Tuning the basal-plane lattice thermal conductivity at 300 K of LiCoO2 (R-3m) by biaxial strain in the (10-10) plane

Using Quantum ESPRESSO 7.5 and PBEsol, a series of runs was performed on LiCoO2 (R-3m) to locate the biaxial strain in the (10-10) plane at which its basal-plane lattice thermal conductivity at 300 K equals 42.03 W/(m K) within 0.60 W/(m K). The setting may take the values -3, -2, -1 and 0 % and no others.

The value obtained at -2 %, the starting point, is 46.66 W/(m K). This is above the target. Since a single run does not show which direction to take, a second run is made at -3 %, giving 49.97 W/(m K). The last two runs, joined by a straight line, point to approximately -0.6 %. At -1 %, the closest available setting, the value is 42.19 W/(m K). This value meets the target within the tolerance, and the search is therefore complete.

The table below lists each run described above, in the sequence in which it was performed.

| strain (%) | basal-plane lattice thermal conductivity at 300 K (W/(m K)) |
|---|---|
| -2 | 46.66 |
| -3 | 49.97 |
| -1 | 42.19 |